For C (diamond), the thickness of a hydrogen-capped film with (111) faces is varied until the electron affinity comes to 0.446 eV within 0.007 eV. Runs use VASP with r2SCAN+D4. Geometries were relaxed with PBEsol in a preceding step. Runs are possible only at 6.2, 8.2, 10.3 and 12.3 Å.

Run 1 at 6.2 Å: 0.569 eV.

The first run used an end of the available range and gave a value above the target. Only settings on one side remain, so 10.3 Å is run next. It gives 0.447 eV. This meets the target 0.446 eV within the tolerance. The search ends here, after two runs.